### Tuning the effective electron mass of ScAlN2 (Cm) by strain along [001] under uniaxial stress

Calculations with PBEsol in SIESTA are used to find the strain along [001] under uniaxial stress at which the effective electron mass of ScAlN2 (Cm) comes to 0.967 mₑ, to within 0.030 mₑ. Structural relaxation had been performed separately, with r2SCAN, before the values reported here were computed. Calculations are available only at -3, -1.5, 0, +1.5 and +3 %.

Initially, a run is made at +1.5 %. It returns 1.099 mₑ.

Since the result exceeds the target and the direction of the dependence is not yet known, a further run follows at 0 %. The result there is 0.956 mₑ.

This is within the tolerance of the target, and the search ends here.

By interpolation between the runs, the exact target of 0.967 mₑ would correspond to about +0.12 %.